At which share of Ni replaced by Pt does the density of states near the Fermi level of NiSe2 (CdI2 type) reach 0.48 states/eV per atom, within 0.01 states/eV per atom? Calculations with rVV10 in the unnamed plane-wave code answer this. We can compute results at 0, 33.3, 66.7 and 100 %, and at no other setting.

First, a run at 33.3 %. It gives 0.46 states/eV per atom. The result falls short of the target. We need a second point to find the direction. At 100 % we get 0.28 states/eV per atom. The last step went the wrong way. So the next run is at 0 %, on the other side. It gives 0.51 states/eV per atom. The search stops here with no match. The results for 0 % and 33.3 % enclose the target of 0.48 states/eV per atom, but neither is close enough. Of the two, 33.3 % is closer, with 0.46 states/eV per atom. A linear estimate puts the target at about 20 %.